The task is to find, among 9 crystals of space group R3m that contain sulfur, a crystal whose minimum direct gap is 0.60 eV, allowing a deviation of 0.06 eV. We calculate the candidates one after another with r2SCAN+D4 in VASP 6.6.1. It should be mentioned that the crystal structures were taken from an earlier relaxation with PBE+D3(BJ). To guide the search we use the mean atomic mass, which is known for each candidate and shown in the following table.

| candidate | mean atomic mass (u) |
|---|---|
| In4TeSe2S | 97 |
| Al4TeSe2S | 53 |
| BiSbTe2S | 124 |
| InBi3Se3S3 | 107 |
| InSb3Se3S3 | 81 |
| GaInS2 | 62 |
| Al2SeS | 41 |
| Sb2TeSeS | 96 |
| GaS | 51 |

It helps to know a trend seen in earlier results for crystals of space group R3m that contain sulfur: a higher mean atomic mass usually comes with a smaller minimum direct gap. We rely on this trend when picking candidates.

1. Our starting candidate is GaS, whose minimum direct gap is found to be 2.02 eV.
2. Since the value is too high, the next candidate should have a higher mean atomic mass. We take In4TeSe2S (97 u) and find 0.62 eV.

This crystal therefore meets the target of 0.60 eV, and the search is complete. It took two runs.